The aim is to identify one of 10 crystals of four elements with a band gap of 4.34 eV, accurate to 0.06 eV, and PBEsol+D3(BJ) calculations in GPAW are carried out candidate by candidate. The geometries entering these calculations stem from an earlier relaxation with r2SCAN. Each candidate's mean atomic mass, known from the outset, is collected in the table that follows.

```
candidate          mean atomic mass (u)
Cd4TeSe2S (Pmm2)                   95.9
AlIn3Sb2P2 (C2)                    84.6
Mg2GePbO4 (Cm)                     49.1
Al2BAsP2 (I-4m2)                   33.6
BaGeH2O4 (I-42d)                   34.5
Rb2Au2I3Cl3 (P1)                  105.2
Mg2CdGeO4 (Cm)                     37.2
Ag2HgSnTe4 (Amm2)                 130.7
CdHgSeS (P3m1)                    106.0
Ga2CuAgSe4 (Aem2)                  78.3
```

Among crystals of four elements, earlier results indicate that a higher mean atomic mass mostly goes together with a smaller band gap, which served as a guide in selecting the next candidate. Beginning with Ga2CuAgSe4, one obtains a band gap of 0.00 eV. As the result falls short of the target, the search turns to a crystal with a lower mean atomic mass, namely BaGeH2O4 (34.5 u), and obtains 4.32 eV. The crystal thus satisfies the requirement, and the search concluded after two runs.